This brief looks for the biaxial strain in the (0001) plane at which CaSnBi2O6 (R-3) has an in-plane stress of 1.7 GPa, to within 0.3 GPa. The calculations use MACE-MPA-0+D3(BJ) and are run with MACE 0.3.16. For reference, the available settings are -1.5, -0.75, +0.75 and +1.5 %, and no others.

A first run is made at −1.5 %. The result is −3.5 GPa. The value so far is too low. Since more stretching needs more tensile stress, the next run moves to +0.75 %, which gives 1.6 GPa. The value is now close enough to 1.7 GPa, and the search ends after two runs.